Among 8 crystals of space group I-4m2, a crystal with a formation energy of −0.28 eV/atom, within 0.03 eV/atom, was sought. Candidates were calculated one after another using PBEsol in GPAW.

Values of mean nearest-neighbour distance for each candidate, taken from earlier calculations, were as follows.

```
candidate  mean nearest-neighbour distance (Å)
Ag3Pd3Sb2                               2.8259
CoNi2Pd                                 2.5320
MgCu2SeS2                               2.2869
Al3BiAs2                                2.5258
Ti4CN                                   2.0596
TaVO4                                   1.9787
Al2InAsP2                               2.4231
Ga3SbAs2                                2.5076
```

For crystals of space group I-4m2, earlier results indicated that formation energy mostly rose with mean nearest-neighbour distance, with a larger mean nearest-neighbour distance giving a higher formation energy. Candidates were chosen accordingly. For the first candidate, TaVO4, the calculated formation energy was −2.58 eV/atom. To bring the value up toward the target, CoNi2Pd was taken next for its larger mean nearest-neighbour distance of 2.5320 Å. The result was 0.05 eV/atom. A straight line through the last two results put the target at a mean nearest-neighbour distance of about 2.4626 Å. Of the remaining candidates, Al2InAsP2 came nearest, with 2.4231 Å, and it gave −0.40 eV/atom. The last two results, joined by a straight line, suggested a mean nearest-neighbour distance of about 2.4521 Å. The next run was therefore for Ga3SbAs2, at 2.5076 Å, and gave −0.22 eV/atom. Outcome of the search: no match. Following the results and the rule used to choose candidates, the mean nearest-neighbour distance of the wanted crystal was expected to lie between 2.4231 Å and 2.5076 Å. No untried candidate was in that window. The closest value, −0.22 eV/atom, came from Ga3SbAs2.